Finding a target maximum zone-centre phonon frequency without LO shift among crystals that contain iodine

The aim was to find which of 11 crystals that contain iodine had a maximum zone-centre phonon frequency without LO shift of 171.23 cm⁻¹, within 30.00 cm⁻¹. The maximum zone-centre phonon frequency without LO shift was calculated for one candidate at a time with MACE-MPA-0 in MACE.

Earlier calculations had already given the volume per atom for every candidate, as shown in the following table.

```
candidate	structure	volume per atom (Å³)
In4Se2SI	Cm	32.0
RbIO4	F-43m	24.9
Na2IBrO6	Cm	22.3
Tl3ICl2	P-6m2	38.4
LiCuHgI4	P222	37.3
InPbI3	Cmcm	43.3
KAl4IO6	P6/mmm	21.3
Cs2TeI6	Fm-3m	49.6
Cs2AuAsI6	P4/mmm	42.8
Pt2IN	P-4m2	19.3
Zr2Fe2AsI	R3m	17.2
```

Candidates were chosen using a trend seen in earlier results for crystals that contain iodine, where a larger volume per atom mostly came with a lower maximum zone-centre phonon frequency without LO shift. The search started from RbIO4, which gave 807.33 cm⁻¹. The result was above the target, and the next candidate was chosen with a larger volume per atom. This was Cs2TeI6 (49.6 Å³), which gave 149.53 cm⁻¹. The search ended here, since this crystal was the one being looked for.